Search for the pressure that gives CoNiIrSi6 (I4mm) a target lattice parameter c

At which pressure does CoNiIrSi6 (I4mm) have a lattice parameter c of 16.563 Å? A deviation of up to 0.010 Å is accepted. The search uses MACE-MPA-0 calculations run in MACE 0.3.16. No runs can be made at settings other than 0, 3, 6 and 12 GPa.

Run 1: 6 GPa. Result: 16.507 Å. The last result was too low. It follows from physics that pressure usually shortens the lattice parameters. The search accordingly proceeds to 0 GPa. The run gives 16.610 Å. By a straight line through the last two points, the target lies near 2.7 GPa. 3 GPa is the nearest setting available. It yields 16.556 Å. The tolerance is met. The search concludes with three runs in total.